The question here is at which biaxial strain in the (001) plane the mean nearest-neighbour distance of MnCd3Te4 (Pmm2) reaches 2.805 Å, within 0.001 Å. We answer it with r2SCAN calculations in the unnamed code. You can choose from 0, +1.5, +3 and +4.5 %. Other settings cannot be run.

To begin, we calculate at 0 %. The result is 2.787 Å.

We know that stretching a crystal usually moves its atoms apart. With the current value too low, the workflow steps to +3 % and obtains 2.806 Å. This meets the target within the tolerance. The search took two runs in total.